The aim is to find, among 11 crystals of space group P1, one with a formation energy of −0.73 eV/atom, within 0.06 eV/atom. Candidates are calculated one by one with PBEsol in SIESTA 5.4.2. The candidates and their known mean atomic masses:

```
candidate        mean atomic mass (u)
Mg2Zn5CdO8                      38.49
Ga3In3As5P                      79.93
MgZn3Si4N8                      27.80
Ga5InAs5P                       72.42
Si4Ge6SnPb                      72.84
Pd2As3P                         78.10
Mg2Zn2SeS3                      44.32
Mg3ZnCd2O6                      38.26
Y2Sc2InN5                       45.26
Li4Al2Ga2Te5Se3                 68.51
MgZnSn6O8                       58.12
```

For crystals of space group P1, earlier results show mean atomic mass and formation energy mostly rising together. A higher mean atomic mass therefore points to a higher formation energy.

The search starts with Ga5InAs5P, which gives −0.30 eV/atom. The value exceeds the target, which points to a lower mean atomic mass. Li4Al2Ga2Te5Se3, with 68.51 u, gives −0.76 eV/atom. That matches the target of −0.73 eV/atom, so this is the crystal sought. The search ends after two runs.